Aim: find the share of In replaced by Ga at which InN (zinc blende) has a shear modulus of 45.33 GPa, within 2.00 GPa. The runs use SevenNet-l3i5 in SevenNet. Only 0, 25, 50, 75 and 100 % are on offer as run settings.

A first calculation at 50 % comes out at 65.80 GPa. Too high so far. A second run at 75 % is needed to see which way to move. Result: 76.69 GPa. By a linear estimate the target sits at about 3 %, so the next run is at the nearest available setting, 0 %. Result: 46.25 GPa. This meets the target of 45.33 GPa to within the tolerance, and the search ends.